Among 12 crystals that contain strontium, which one reaches a minimum direct gap of 1.569 eV within 0.100 eV? The minimum direct gap is calculated for a single candidate at a time, using PBE in GPAW 26.7.0.

From earlier calculations, the formation energy of each candidate is already known, and the table below lists these values.

| candidate | formation energy (eV/atom) |
|---|---|
| Sr3Ti2SnO9 (P4/mmm) | -2.7954 |
| Sr7CaTi8O24 (Pm-3m) | -3.1120 |
| SrLuCuS3 (Cmcm) | -1.6719 |
| K5Sr2As3 (I4/mmm) | -0.5841 |
| SrSnS3 (Pnma) | -1.0314 |
| SrSnO3 (P3m1) | -1.8747 |
| SrMgF4 (P4/mmm) | -3.5300 |
| Sr4As2O (I4/mmm) | -1.5992 |
| Sr2NbSbO6 (Pmm2) | -2.3713 |
| SrMg2N2 (P-3m1) | -0.6750 |
| BaSrCl2F2 (R-3m) | -3.0323 |
| SrTi2SnO6 (Fm-3m) | -2.6439 |

Within crystals that contain strontium, earlier results show the formation energies and minimum direct gaps mostly moving in opposite directions, with a higher formation energy usually meaning a smaller minimum direct gap. This is what guides our choice. We start with SrSnS3, which gives 0.834 eV. Since this falls short, the next candidate should have a lower formation energy. We take Sr4As2O, with -1.5992 eV/atom, and get 1.286 eV. The straight line through the last two results meets the target at a formation energy of about -1.9547 eV/atom, so SrSnO3, with -1.8747 eV/atom, comes next. It gives 0.939 eV. The result for SrSnO3 moved away from the target, against the rule of thumb, so the formation energy is not all that counts. We carry on with the search. To bring the result up, we choose Sr2NbSbO6, whose formation energy is lower at -2.3713 eV/atom. The calculation gives 1.444 eV. A straight line through the last two results puts the target at a formation energy of about -2.4942 eV/atom. Of the candidates left, SrTi2SnO6 comes nearest (-2.6439 eV/atom), and it gives 1.633 eV. This crystal meets the target of 1.569 eV within the tolerance, which ends the search after five runs.